For Cd5Se2S3 (R3m), find the biaxial strain in the (0001) plane at which the density comes to 5.287 g/cm³ within 0.008 g/cm³. Each run is a calculation with LDA in CP2K 2026.2. At settings other than 0, +1, +2 and +3 %, no runs are possible.

Run one is made at +2 % and gives 5.178 g/cm³.

The value so far is too low. Since stretching a crystal usually lowers its density, the next setting is 0 %, which gives 5.290 g/cm³. The search therefore ends here, after two runs, with a result close enough to 5.287 g/cm³.